So here's the problem: for GeSnO4 (single layer), what strain along a shortest lattice vector under uniaxial stress gives a maximum zone-centre phonon frequency without LO shift of 610.57 cm⁻¹, to within 0.40 cm⁻¹? We'll work it out with PBEsol calculations in GPAW. We can only run the calculation at a fixed set of settings, namely -1.6, -0.8, 0, +0.8 and +1.6 %.

The first run, at 0 %, gives 611.83 cm⁻¹. The result is too high. To find out which direction helps, we make a second run at −0.8 %, which comes out at 615.69 cm⁻¹.

That step went the wrong way, so we go to the other side, to +0.8 %. It gives 610.41 cm⁻¹. So the result falls within the tolerance, and the search is finished after three runs. An interpolation between the runs puts an exact 610.57 cm⁻¹ at roughly +0.710 %.

Putting it all together, this table shows each run in the sequence we did them.

```
strain (%)	max. phonon at Γ, no LO shift (cm⁻¹)
0	611.83
-0.8	615.69
0.8	610.41
```